The task is to find the share of Br replaced by Cl that brings the band gap of CdGeBr6 (single layer) to 1.58 eV, within 0.06 eV, with PBEsol calculations in GPAW. No settings other than 0, 33.3, 66.7, 83.3 and 100 % were accessible to the calculations.

The initial run at 100 % yields 2.66 eV. The first run, at the extreme end of the available settings, gives a value above the target, so only the settings on one side remain. The next is 66.7 %, which gives 2.21 eV.

Drawn through the last two runs, a straight line meets the target at about 20 %. The next run is at 33.3 %, the nearest setting, and gives 1.83 eV. A straight line through the last two runs reaches the target at about 11 %. The nearest available setting, 0 %, gives 1.56 eV. With this value inside the tolerance, no further runs are needed.